# Finding the biaxial strain in the (001) plane that sets the density of Ga3In5Se5S3 (Pm)

The target is a density of 4.807 g/cm³ for Ga3In5Se5S3 (Pm), within 0.009 g/cm³. The setting to vary is the biaxial strain in the (001) plane. Each run uses r2SCAN+D3(BJ) in VASP 6.6.1. Runs are possible only at 0, +1, +2 and +3 %.

First run: 0 %. Result: 4.990 g/cm³.
So far the value is too high. Since stretching a crystal usually lowers its density, we move to +2 %. The result is 4.866 g/cm³.
Draw a straight line through the last two results. It meets the target near +3.0 %. So the next run is at +3 %, which gives 4.813 g/cm³.
This meets the target 4.807 g/cm³. No further runs are needed.